## Step by step: setting the density of In2PTe (Imma) with the pressure

Our goal is a density of 6.393 g/cm³ for In2PTe (Imma), within 0.050 g/cm³, and the setting we can change is the pressure. We find it by running r2SCAN+D3(BJ) calculations in VASP 6.6.1. To answer this, we work with a short list of settings: 0, 2, 4, 6 and 8 GPa. No other settings can be used for the runs.

As a starting point we choose 0 GPa, and the calculation gives 6.007 g/cm³. At this point the result is too low. Here a basic fact helps us: pressure raises the density. Following it, we choose 4 GPa for the next run and obtain 6.646 g/cm³. A linear estimate from the last two runs puts the target at about 2.4 GPa. The nearest setting we can use is 2 GPa, which gives 6.369 g/cm³. Because this is within the tolerance, the search is finished after three runs.